At which share of Zn replaced by Cu does the density of states near the Fermi level of ZnO (rock salt) come to 0.542 states/eV per atom? We accept results within 0.030 states/eV per atom. The calculations use vdW-DF-C09 in SIESTA. The runs are limited to 25, 50, 75 and 100 %.

The first run is at 25 %. It gives 0.181 states/eV per atom.

The search started at one end of the range, and the result was too low. That leaves only the settings on one side. I chose 75 % for the next run. The result was 0.537 states/eV per atom. So the target of 0.542 states/eV per atom is met within the tolerance. It took two runs.